Finding a crystal with a set maximum zone-centre phonon frequency without LO shift among crystals that contain tin

Goal: find among 10 crystals that contain tin a crystal whose maximum zone-centre phonon frequency without LO shift is 394 cm⁻¹, within 30 cm⁻¹. Each candidate was calculated separately with SevenNet-0 in SevenNet. The table below lists the volume per atom of each candidate, taken from earlier calculations.

| candidate | volume per atom (Å³) |
|---|---|
| Ga2Cd3SnO8 (Cm) | 13.294 |
| CeLuSn6 (P4/mmm) | 26.152 |
| Ba4ZnCdSn2 (R-3m) | 37.988 |
| Ce2SiSnO8 (I-4m2) | 14.263 |
| SrCaSn2O6 (P4/mmm) | 13.671 |
| Zn4SnO5 (R3m) | 13.526 |
| Si2Ge2Sn (Cm) | 24.344 |
| Si3Ge2Sn (P3m1) | 23.518 |
| TiSnSeO2 (Pmm2) | 17.980 |
| LaTiRuSnO6 (F-43m) | 12.434 |

The choice followed earlier results for crystals that contain tin, in which a larger volume per atom was mostly accompanied by a lower maximum zone-centre phonon frequency without LO shift.

For Zn4SnO5, the first candidate, the result was 515 cm⁻¹.

Too high. The next candidate, TiSnSeO2, had a larger volume per atom of 17.980 Å³ and came out at 830 cm⁻¹.

Against the rule of thumb, TiSnSeO2 took the result further from the target. The volume per atom alone did not decide it, and we continued. Since the result was too high, we chose Si2Ge2Sn, with a larger volume per atom (24.344 Å³). Its result was 394 cm⁻¹.

This was the crystal we were looking for, so the search ended after three runs.